## Target density for MgSc6CdC2 (Fm-3m), varying the biaxial strain in the (001) plane

For MgSc6CdC2 (Fm-3m), the biaxial strain in the (001) plane is varied until the density is 3.611 g/cm³ within 0.010 g/cm³. Each run is a PBE calculation in CP2K. Calculations are available at -1.5, 0, +1.5 and +3 % and at no other settings.

At 0 % the result is 3.703 g/cm³. Current result too high, and stretching a crystal usually lowers its density, so the search moves to +3 %. Result: 3.571 g/cm³. A linear estimate from the last two runs points to about +2.1 %. The closest available setting, +1.5 %, gives 3.639 g/cm³. The target of 3.611 g/cm³ is bracketed by +1.5 % and +3 %, adjacent settings whose results both fall outside the tolerance. The nearer one is +1.5 % (3.639 g/cm³). By straight-line interpolation the target would be reached at about +2.1 %.

The runs, in the sequence they were carried out:

\begin{tabular}{lr}
\hline
strain (\%) & density (g/cm³) \\
\hline
0 & 3.703 \\
3 & 3.571 \\
1.5 & 3.639 \\
\hline
\end{tabular}